**Screening crystals that contain scandium by maximum zone-centre phonon frequency without LO shift**

Among 14 crystals that contain scandium, one with a maximum zone-centre phonon frequency without LO shift of 707.28 cm⁻¹ (tolerance 20.00 cm⁻¹) is sought. Each candidate is calculated separately, SevenNet-l3i5 in SevenNet. The table lists the mean nearest-neighbour distance of each candidate, taken from earlier calculations.

| candidate | mean nearest-neighbour distance (Å) |
|---|---|
| LaScO3 (R32) | 2.2017 |
| Lu2ScAlO6 (R-3) | 1.9991 |
| LaScAlBiO6 (I-4) | 2.0469 |
| ScZr2CuO6 (I-42m) | 2.1687 |
| YSc2In2N5 (Imm2) | 2.3050 |
| KScTi2O6 (Amm2) | 1.9712 |
| ScTaO4 (Cmc2_1) | 1.9698 |
| ScAlGaBiO6 (R3) | 1.9979 |
| ScCu2IN2 (I-4m2) | 2.1744 |
| ScAu2 (cubic Laves) | 2.9124 |
| LiScRu2O6 (I-42m) | 2.0272 |
| Sc2GaAs2P (P-6m2) | 2.4961 |
| ScGa2InS6 (P-3m1) | 2.4718 |
| Ba2ScTaO6 (Pmm2) | 2.1730 |

In earlier results for crystals that contain scandium, mean nearest-neighbour distance and maximum zone-centre phonon frequency without LO shift mostly move in opposite directions: a larger mean nearest-neighbour distance goes with a lower maximum zone-centre phonon frequency without LO shift. The next candidate is chosen on that basis.

Starting with KScTi2O6: 762.34 cm⁻¹.

Too high. LaScAlBiO6, whose mean nearest-neighbour distance is 2.0469 Å, is larger in mean nearest-neighbour distance and gives 703.92 cm⁻¹.

This crystal is the one that was looked for, and the search ends.